**Finding a crystal with a given longitudinal speed of sound among crystals that contain antimony**

Among 12 crystals that contain antimony, we look for one with a longitudinal speed of sound of 5.131 km/s, within 0.060 km/s. The longitudinal speed of sound is calculated for one candidate at a time with LDA in CP2K 2026.2.

Here is the volume per atom for each candidate, as found in earlier calculations.

```
candidate,volume per atom (Å³)
SbAsTe2Se (R3m),27.4
GaIn3SbAs3 (Amm2),27.8
AlInSbN (R3m),20.8
Al6SbAs4P (C222),22.8
Al2GaInSb4 (Pm),29.5
AlGaIn2Sb2As2 (Pmm2),27.7
KHgSb (P6_3/mmc),32.1
AlGaIn2Sb4 (P-4m2),30.8
ScSbTe2Se (R3m),27.4
In2SbP (P-4m2),29.1
GaIn3Sb2As2 (Pmm2),29.2
Al2Ga2SbAs3 (Cmm2),23.7
```

Among crystals that contain antimony, a larger volume per atom has mostly gone together with a lower longitudinal speed of sound in earlier results, and the search makes use of this.

First in line is KHgSb, with a result of 2.797 km/s. The last result lies below the target, which calls for a smaller volume per atom. The candidate Al6SbAs4P, at 22.8 Å³, yields 5.869 km/s. Following a straight line through the latest pair of results gives a volume per atom of about 25.0 Å³. At 23.7 Å³, Al2Ga2SbAs3 is the closest candidate left, and it gives 5.090 km/s. This result is within the tolerance, and so this crystal is the answer to the search.